## Screening crystals that contain iron by density of states near the Fermi level

The question is which of 15 crystals that contain iron has a density of states near the Fermi level of 0.73 states/eV per atom, to within 0.03 states/eV per atom. The density of states near the Fermi level is calculated for one candidate at a time with VASP 6.6.1 at the PBE level. The geometries used here are those obtained from an earlier relaxation with PBEsol.

The mean atomic mass is already known for every candidate and is listed in the following table.

| candidate | structure | mean atomic mass (u) |
|---|---|---|
| FeSbTe2S2 | P-6m2 | 83 |
| Fe2Ni5Pt | P4/mmm | 75 |
| MgFeCuMo | P4mm | 60 |
| Fe2Co5 | C2/m | 58 |
| FeCo2Pt | Pmmm | 92 |
| Ba2NbFeO6 | P4/mmm | 52 |
| FeCO3 | R-3c | 23 |
| FeCoB2 | I-4m2 | 34 |
| Fe2Ni3Ru3 | Pmmm | 74 |
| FeCuBr4 | Cmmm | 73 |
| InFe2Sb | P2_1 | 87 |
| VMn2FeO6 | P4/mmm | 31 |
| ZrFe2 | cubic Laves | 68 |
| FeNiPdPt | Pmmm | 104 |
| BiFeO3 | R3m | 63 |

For crystals that contain iron, previous results indicate that the density of states near the Fermi level tends to be higher when the mean atomic mass is higher. This tendency informs which candidate is tried. For MgFeCuMo, the first crystal calculated, the density of states near the Fermi level is 0.69 states/eV per atom. As the result falls short of the target, the next candidate should have a higher mean atomic mass. BiFeO3, with 63 u, yields 0.58 states/eV per atom. With BiFeO3, the value has moved in the wrong direction, so factors other than the mean atomic mass must play a part. The search goes on. As the result falls short of the target, the next candidate should have a higher mean atomic mass. Fe2Ni5Pt, with 75 u, yields 0.80 states/eV per atom. On a linear estimate from the last two results, the target corresponds to a mean atomic mass of roughly 71 u. The closest remaining candidate is FeCuBr4, at 73 u, which yields 0.74 states/eV per atom. This is the crystal that was sought, and the search ends after four runs.